Screening crystals of space group R3 for a chosen band gap

Which of these 12 crystals of space group R3 has a band gap of 1.624 eV? We accept anything within 0.100 eV and check candidates one by one with PBE calculations in Quantum ESPRESSO. We took the structures as relaxed with PBEsol and did not relax them again. To guide the choice we have the mean atomic mass for all candidates, as listed here.

```
candidate	mean atomic mass (u)
Al2Ga5BiO12	40.2
YAl2InO6	35.4
Na2NbBiO6	44.4
ZnCd5S6	68.3
LaAl2Ga5O12	36.7
ScGa2InS6	49.2
YScAlInO6	37.2
ScGa2InO6	39.5
ScAlIn2O6	39.8
K2NbBiO6	47.6
ScAlFe2O6	28.0
ScGa2InSe6	77.3
```

Among crystals of space group R3, earlier results show that a higher mean atomic mass mostly comes with a smaller band gap. This guides which candidate we try next. We begin with LaAl2Ga5O12. The calculation gives 2.692 eV. The result exceeds the target. The next choice, ScGa2InS6, has a higher mean atomic mass of 49.2 u and gives 1.299 eV. A straight line through the last two results puts the target at a mean atomic mass of about 46.3 u. Of the crystals left, K2NbBiO6 comes closest with 47.6 u, and it gives 1.338 eV. With the value below the target, Na2NbBiO6 is tried next for its lower mean atomic mass of 44.4 u. The result is 1.578 eV. This is the one, so we stop the search here.